# Searching films with (11-20) faces for a target surface energy

Using MACE-MPA-0 in MACE, we calculate the surface energy of 11 films with (11-20) faces one at a time until we find one that reaches 0.38 J/m² within 0.08 J/m². Earlier calculations provide the mean nearest-neighbour distance for each of the candidates, and we collect these values in the table that follows.

```
candidate,crystal structure,film,mean nearest-neighbour distance (Å)
AlGaSbAs(11-20),P3m1,10.6 Å,2.529
FeNi(11-20),R-3m,7.5 Å,2.432
Ga3SbAsP(11-20),P3m1,6.1 Å,2.435
CrMo3N4(11-20),P-6m2,4.2 Å,1.993
MgAlInO4(11-20),R3m,4.9 Å,1.917
WN(11-20),WC type,5.7 Å,2.058
TiMnSbAs(11-20),P3m1,7.5 Å,2.566
SrCeO3(11-20),P3m1,9.6 Å,2.215
TaNbC(11-20),P3m1,6.2 Å,2.108
CoNiSi4(11-20),R-3m,7.6 Å,2.305
SnPb2SeS2(11-20),P3m1,6.4 Å,2.689
```

Among films with (11-20) faces, a larger mean nearest-neighbour distance has mostly gone together with a lower surface energy in earlier results. We use this trend to decide which candidate to try next.

The first candidate is TaNbC(11-20), and the calculation gives a surface energy of 2.90 J/m². As the last result is too high, we pick SnPb2SeS2(11-20), whose mean nearest-neighbour distance of 2.689 Å is larger, and find 0.35 J/m². That falls within the tolerance, so the search ends here with this crystal after two runs.